Calculations with PBEsol in GPAW 26.7.0 were used to find the biaxial strain in the (0001) plane that brings the strain normal to the plane of ZnCdO2 (R3m) to -0.899 % within 0.090 %. Calculations are available only at -1, -0.5, +0.5 and +1 %.

The first run, at -0.5 %, gives 0.446 %.

Because a crystal that is stretched in a plane usually gets thinner across it and the present value is too high, setting +1 % was taken next. It gave -0.898 %. This value lies within the tolerance of the target, and the search stops here.